## The biaxial strain in the (001) plane at which Ba2LaCu3O7 (Pmmm) reaches a chosen in-plane stress

We look for the biaxial strain in the (001) plane that brings the in-plane stress of Ba2LaCu3O7 (Pmmm) to 4.15 GPa, allowing a deviation of 0.80 GPa. The runs are PBEsol calculations carried out in VASP. Calculations are available only at -3, -1.5, +1.5 and +3 %, so the answer has to be chosen from among these settings.

A first calculation at −3 % yields −9.36 GPa. As the value we have is too low, we use the fact that more stretching needs more tensile stress to decide where to go next. This points to −1.5 %, for which the calculation gives −4.37 GPa.

The linear estimate from the last two runs is about +1.1 %, so the next run is at the nearest available setting, +1.5 %. It gives 3.87 GPa. That is close enough to the target, and the search is complete after three runs.

Each run mentioned above appears once in the table that follows, in the order it was done.

```
strain (%)	in-plane stress (GPa)
-3	-9.36
-1.5	-4.37
1.5	3.87
```